Goal of this workflow: a density of 7.5 g/cm³ (within 0.1 g/cm³) for GeBi2Te2S2 (I-4m2), reached by adjusting the pressure. Each run is a PBEsol calculation in the unnamed plane-wave code. You can choose from 0, 2, 4, 6 and 8 GPa. Other settings cannot be run.

Running at 0 GPa first, we obtain 6.6 g/cm³. So far the value is too low, and pressure raises the density. That points to 2 GPa as the next setting, and it gives 6.9 g/cm³. From the last two runs, a linear estimate lands at about 6.0 GPa. The closest setting we have is 6 GPa. There the value is 7.3 g/cm³. A linear estimate from the last two runs suggests 8.0 GPa. The nearest setting on offer is 8 GPa, and it gives 7.5 g/cm³. That is close enough to 7.5 g/cm³, and the search ends after four runs.